Target: a transverse strain of 0.36 % for Na2SrGeS4 (I-42m), within 0.07 %. Calculations with PBEsol in GPAW 26.7.0 search over strain along [001] under uniaxial stress. Runs can be made at -3, -1.5, +1.5 and +3 % and at no other settings.

The first run, at +1.5 %, gives −0.37 %. The current value is too low. As a crystal that is stretched in one direction usually shrinks across it, the search steps to −3 % and obtains 0.71 %. A linear estimate from the last two runs puts the target near −1.5 %. The closest setting, −1.5 %, yields 0.35 %. This is within tolerance of the target, 0.36 %, and the search ends after three runs.